The target is a change in volume per atom of 5.435 %, with a tolerance of 0.200 %. There are 12 selenium-doped crystals to choose from. Each change in volume per atom comes from an r2SCAN calculation in the unnamed code. For reference, the table gives the distance to the site's neighbours of all candidates. The numbers are from earlier calculations.

| candidate | crystal structure | defect | mean distance to neighbours (Å) |
|---|---|---|---|
| SiC | P6_3mc | Se-doped, cell of 48 atoms | 2.07 |
| SrBi2O6 | P-31m | Se-doped, cell of 27 atoms | 2.63 |
| ZnAg2SiS4 | Pc | Se-doped, cell of 32 atoms | 2.52 |
| Ga7InAs8 | Cm | Se-doped, cell of 32 atoms | 2.60 |
| Sc2AlN3 | P4/mmm | Se-doped, cell of 48 atoms | 2.46 |
| Ga2SbAs | P-4m2 | Se-doped, cell of 32 atoms | 2.59 |
| Cu2HgSiTe4 | I-42m | Se-doped, cell of 32 atoms | 2.51 |
| Sr2TaAlO6 | Fm-3m | Se-doped, cell of 40 atoms | 2.39 |
| SiB3 | Imma | Se-doped, cell of 64 atoms | 2.07 |
| GaInO3 | P6_3/mmc | Se-doped, cell of 30 atoms | 2.46 |
| GaIn2Sb3 | Imm2 | Se-doped, cell of 30 atoms | 2.74 |
| SiO2 | P4_2/mnm | Se-doped, cell of 24 atoms | 1.96 |

Among selenium-doped crystals, a larger distance to the site's neighbours usually goes with a smaller change in volume per atom. The search uses this to pick the next candidate.

The first crystal tried is Se-doped GaIn2Sb3, with a change in volume per atom of 0.207 %. The last result is too low. A smaller distance to the site's neighbours should help, so Se-doped Sr2TaAlO6 (2.39 Å) is calculated. It gives 6.846 %. The value exceeds the target. The search moves to a larger distance to the site's neighbours. Se-doped ZnAg2SiS4 has 2.52 Å and gives 0.888 %. The value falls short of the target. The search moves to a smaller distance to the site's neighbours. Se-doped GaInO3 has 2.46 Å and gives 5.503 %. The result is within the tolerance of the target. This crystal is the answer, found after four runs.